For KLiTe2 (P6_3/mmc), find the pressure that gives a density of 3.68 g/cm³, to within 0.04 g/cm³. You compute each setting with PBEsol in GPAW. For this task, you pick your runs from 0, 1.5, 3 and 6 GPa and from nothing else.

The first run, at 6 GPa, gives 4.60 g/cm³. So far the result is too high. We know that pressure raises the density. This tells us which side to search, and the next run uses 3 GPa, which gives 4.20 g/cm³. Drawing a straight line through the last two results puts the target near -0.9 GPa. The run at 0 GPa, the nearest setting, gives 3.71 g/cm³. This lies within the tolerance, so the search stops.